Si3Ge4Sn (R3m): finding the right biaxial strain in the (0001) plane for a target mean nearest-neighbour distance

Here's the question. At what biaxial strain in the (0001) plane does the mean nearest-neighbour distance of Si3Ge4Sn (R3m) reach 2.462 Å, within 0.001 Å? We answer it with GFN1-xTB calculations in tblite. The choices are -2.25, -1.5, -0.75 and 0 %. Those are the only settings we can run.

Start with 0 %. It comes out at 2.469 Å. So far the value is too high. We know that stretching a crystal usually moves its atoms apart. So the next setting is -1.5 %. It gives 2.462 Å. Close enough to 2.462 Å. We can stop.